At what share of N replaced by Se does the maximum gap near the Fermi level of MgSiN2 (Pna2_1) reach 3.05 eV, to within 0.02 eV? We answer this with HISS calculations in the unnamed code. The geometries used here come from an earlier relaxation with HSE06. Calculations are available only at 0, 3.12, 6.25 and 12.5 %, so the answer has to be one of these settings.

We begin at 0 % and obtain 6.52 eV.

The first run used a setting at the end of the available range, and its result was too high. Only settings on one side therefore remain, and the next to try is 3.12 %, which gives 3.10 eV.

That was in the right direction but fell short, so the next run is at 6.25 %, further along, which gives 3.06 eV.

We have thus reached 3.05 eV within the tolerance, and the search finishes here.